### Search over biaxial strain in the (010) plane for a chosen strain normal to the plane of ScAlGa4In2Se12 (P1)

Which biaxial strain in the (010) plane brings the strain normal to the plane of ScAlGa4In2Se12 (P1) to -1.10 %, give or take 0.20 %? The answer comes from PBEsol calculations in the unnamed code. Results are available for -1.5, -0.75, +0.75 and +1.5 %, and nowhere in between.

The search opens with a run at +1.5 %, which gives -2.15 %. It is known that a crystal that is stretched in a plane usually gets thinner across it. With the current value too low, the next setting is +0.75 %, and it gives -1.08 %.

With the target of -1.10 % met within the tolerance, the search ends. The value of -1.10 % itself would fall at about +0.764 %, by interpolation between the runs.